Locating a target value of effective electron mass among crystals of space group Pmm2

The aim of this search is to identify, among 10 crystals of space group Pmm2, one whose effective electron mass equals 0.50 mₑ to within 0.02 mₑ. Each candidate was calculated individually with SIESTA 5.4.2 at the LDA level.

The table below gives the minimum direct gap of each candidate, taken from earlier calculations.

| candidate | minimum direct gap (eV) |
|---|---|
| TaPb2BiO6 | 1.357 |
| ScTaSn2O6 | 2.026 |
| BaSrZr2O6 | 3.419 |
| ScAlSb2O6 | 1.170 |
| BaCaHf2O6 | 3.774 |
| TaSn2BiO6 | 1.466 |
| TiSnN2Cl2 | 1.371 |
| MgZn3S4 | 2.496 |
| Mg3AsP | 1.188 |
| BeCd2HgTe4 | 0.722 |

Among crystals of space group Pmm2, a larger minimum direct gap has in earlier results mostly gone with a larger effective electron mass. The selection of candidates was guided accordingly.

We began with TaSn2BiO6, obtaining an effective electron mass of 0.54 mₑ.

As the result exceeds the target, we turned to Mg3AsP, whose minimum direct gap is smaller (1.188 eV). The calculated value is 0.15 mₑ.

From the last two results, a linear estimate gives a minimum direct gap of approximately 1.437 eV. Among the candidates not yet calculated, TiSnN2Cl2 (1.371 eV) is nearest, and its value is 0.68 mₑ.

This is too high, so a crystal with a smaller minimum direct gap was chosen next: TaPb2BiO6, with a minimum direct gap of 1.357 eV. It gives 0.49 mₑ.

This crystal is therefore the one sought, and the search ends here.